Which pressure gives YNbTe2Se2 (P-6m2) a volume per atom of 24.1 Å³, within 0.1 Å³? Runs with r2SCAN+D3(BJ) in GPAW settle it. Calculations can be done at 0, 2, 4, 6 and 8 GPa and at no other setting.

At 2 GPa the result is 26.0 Å³. 6 GPa comes next, because pressure lowers the volume per atom and the value so far is too high. It gives 24.3 Å³.

The last step moved toward the target but fell short. A run further on, at 8 GPa, gives 23.7 Å³. The search ends without a match. The target of 24.1 Å³ falls between the results for 6 GPa and 8 GPa, which are adjacent settings, and both miss the tolerance. 6 GPa comes closest at 24.3 Å³. Linear interpolation puts the target near 6.7 GPa.

The runs, in the order in which they were carried out, are as follows.

```json
[
  {"pressure (GPa)": 2, "volume per atom (Å³)": 26.0},
  {"pressure (GPa)": 6, "volume per atom (Å³)": 24.3},
  {"pressure (GPa)": 8, "volume per atom (Å³)": 23.7}
]
```